Target work function within films that contain aluminium

The question is which of 9 films that contain aluminium reaches a work function of 4.8 eV, within 0.1 eV. Candidates are calculated one after another using PBEsol in GPAW 26.7.0. Earlier calculations give the mean nearest-neighbour distance of every candidate:

| candidate | crystal structure | film | mean nearest-neighbour distance (Å) |
|---|---|---|---|
| Al3Pt2(10-10) | P-3m1 | 7.3 Å | 2.4683 |
| TaAlGa2(100) | I-4m2 | 7.6 Å | 2.6721 |
| Al3W2B10(11-20) | – | 8 Å, W at the surface | 1.9247 |
| Al2Cu(101) | I4/mcm | 5.6 Å | 2.4729 |
| Al4CuPt(100) | I422 | 6.1 Å | 2.4951 |
| Al3InAs4(100) | I4/mmm | 13.4 Å | 2.5950 |
| Al2BAsP2(100) | I-4m2 | 7.3 Å | 2.1846 |
| V2ZnAl(110) | P4/mmm | 5.5 Å | 2.5449 |
| AlGa(10-10) | R-3m | 8.3 Å | 2.7614 |

Earlier results for films that contain aluminium show that those with a larger mean nearest-neighbour distance mostly have a smaller work function. This guides the choice.

Starting with Al2Cu(101): 4.5 eV. That is below the target, so the next candidate should have a smaller mean nearest-neighbour distance: Al2BAsP2(100), whose mean nearest-neighbour distance is 2.1846 Å. It gives 4.9 eV. The search ends here, with this crystal as the answer.